Which of 9 sheets that contain bismuth has a band gap of 0.52 eV, within a tolerance of 0.04 eV? To answer this, the band gap is computed for each candidate in turn with PBE+D4 in VASP 6.6.1.

Earlier calculations provide the mean nearest-neighbour distance of each candidate, as listed in the following table.

| candidate | form | mean nearest-neighbour distance (Å) |
|---|---|---|
| Bi2Se3 | parallel, Se over a deeper Se | 2.90 |
| Bi2Te2Se | 3 layers | 3.05 |
| BiClO | single layer | 2.57 |
| Bi2Te3 | 3 layers | 3.10 |
| Bi2Se2S | turned 180°, Se over Bi | 2.87 |
| AlBiS3 | single layer | 2.42 |
| BiSbSe3 | parallel, Se over Sb | 2.86 |
| Bi2S3 | single layer | 2.78 |
| BiTeI | 2 layers | 3.11 |

Prior results for sheets that contain bismuth suggest that the band gap is mostly smaller where the mean nearest-neighbour distance is larger, and the search makes use of this relation.

The first candidate is Bi2Te2Se, and its band gap comes out at 0.39 eV.

The value lies below the target. The next candidate is therefore Bi2Se3, with a smaller mean nearest-neighbour distance of 2.90 Å, and its calculation yields 0.50 eV.

The value lies within the tolerance of the target, and the crystal sought has been identified after two runs.